## Selecting a crystal by volume per atom among crystals that contain platinum

Task: among 9 crystals that contain platinum, find one with a volume per atom of 15.873 Å³ (tolerance 0.070 Å³). Method: mBEEF, in VASP 6.6.1, one candidate per run. Already available for all candidates is the mean atomic mass:

```
candidate	mean atomic mass (u)
PtSb2 (Pa-3)	146
PtRu2W (Amm2)	145
InPt7 (Fm-3m)	185
Ba2NiPtO6 (P3m1)	62
Ta4NiPt (I422)	163
TaPt (P4/nmm)	188
GaPt (CsCl type)	132
AgPt (Pmmn)	151
Cr2Pd3Pt5 (Pm)	140
```

Trend for crystals that contain platinum from earlier results: higher mean atomic mass, mostly larger volume per atom. The candidates are chosen accordingly. Starting with Cr2Pd3Pt5, the volume per atom comes out as 14.459 Å³. The result falls short of the target. Next: Ta4NiPt, whose mean atomic mass is higher (163 u). Result: 16.010 Å³. Estimate (straight line, last two results): mean atomic mass of 161 u. Remaining candidate closest to it: AgPt, 151 u. Result: 15.835 Å³. This crystal is the one sought, and the search ends.